Targeting a given mean nearest-neighbour distance within crystals of space group Fmm2

To find a crystal with a mean nearest-neighbour distance of 2.90 Å within 0.02 Å among 11 crystals of space group Fmm2, candidates are calculated one after another with SevenNet-0 in SevenNet.

For all candidates, the mean atomic mass is available beforehand:

```
candidate     mean atomic mass (u)
Ca2Cd2SbAsI2                    94
La3Fe4Os4B6                     86
K2Au2I3Cl3                      96
K2Au2I3F3                       91
K2Au2I3Br3                     109
Cs2HgPdI5Cl                    124
CdAg2GeSe2S2                    78
Be6BiAsP2                       40
Cd3Br3ClF2                      72
AlGa3As2N2                      52
NiIr3Si2Ge2                    105
```

The choice is guided by earlier results for crystals of space group Fmm2: in these, a higher mean atomic mass mostly comes with a larger mean nearest-neighbour distance.

1. First, CdAg2GeSe2S2 is calculated, giving a mean nearest-neighbour distance of 2.43 Å.
2. Since the result falls short of the target, the next choice is Cs2HgPdI5Cl, whose mean atomic mass of 124 u is higher. It yields 2.91 Å.

This crystal meets the target of 2.90 Å, so the search ends after two runs.